### Search across crystals of space group R3m for a given density

Among 11 crystals of space group R3m, we look for one whose density lies within 0.10 g/cm³ of 4.92 g/cm³. The calculations use the unnamed code at the PBE level, one candidate at a time.

Below, the candidates are listed together with their mean atomic mass, which is known beforehand.

| candidate | mean atomic mass (u) |
|---|---|
| MgO | 20.15 |
| InGaZnO4 | 44.85 |
| Si4Cl | 29.56 |
| Al2Cu | 39.17 |
| Be2Te | 48.54 |
| Mg2GeN2 | 29.85 |
| GeSe5 | 77.91 |
| Ge3SnTe4 | 105.88 |
| BaTe | 132.47 |
| Be2H3 | 4.21 |
| ZnCd2Se2S | 80.03 |

Earlier results for crystals of space group R3m show that those with a higher mean atomic mass mostly have a higher density, and this guides the choice of the next candidate.

For the first candidate, Be2Te, the result is 4.81 g/cm³. The result lies below the target. We therefore move to a higher mean atomic mass and try ZnCd2Se2S (80.03 u), which gives 5.03 g/cm³. A linear estimate from the last two results suggests a mean atomic mass of roughly 64.28 u. The nearest remaining candidate is GeSe5, at 77.91 u, which yields 4.97 g/cm³. With this result inside the tolerance, the crystal sought has been found.